The task is to find, among 13 crystals that contain zinc, one with a minimum optical phonon frequency of 89.6 cm⁻¹, give or take 3.0 cm⁻¹. Each candidate is calculated in turn with PBEsol in VASP 6.6.1. Each candidate's volume per atom is already known from past calculations. The table gathers them in one place.

```
candidate    structure  volume per atom (Å³)
Zn2BeSe2S         P3m1                  19.6
ZnHgSe2             Cm                  25.5
MnZn2           P4/mmm                  16.1
Zn2TeSe          I-42d                  25.1
Mg2Zn3TeS4         R3m                  22.2
ZnPdF6             R-3                  12.2
Rb2MgZnF6       P4/mmm                  13.6
Zn5TeSeS3         Imm2                  21.5
CaZn3O4           P3m1                  13.1
MgZn2Cd2Te5       Imm2                  31.4
MgZn3O4          P-4m2                  11.8
ZnCd4Te5           R3m                  32.9
ZnSnBi2            R3m                  33.8
```

Past calculations on crystals that contain zinc point to a trend. A larger volume per atom mostly comes with a lower minimum optical phonon frequency. This guides the choice of candidates.

The first candidate is ZnSnBi2. Its minimum optical phonon frequency comes out at 24.4 cm⁻¹. The result is too low. The next pick is Zn2BeSe2S, with a smaller volume per atom of 19.6 Å³. It returns 50.8 cm⁻¹. This is below the target. A candidate with a smaller volume per atom should help, and MgZn3O4 has one, at 11.8 Å³. Its result is 99.7 cm⁻¹. Following a straight line through the last two points leads to a volume per atom of about 13.4 Å³. Among the remaining crystals, Rb2MgZnF6 is closest, at 13.6 Å³. It yields 91.4 cm⁻¹. It lies within the tolerance, so this is the crystal that was sought. The search took four runs.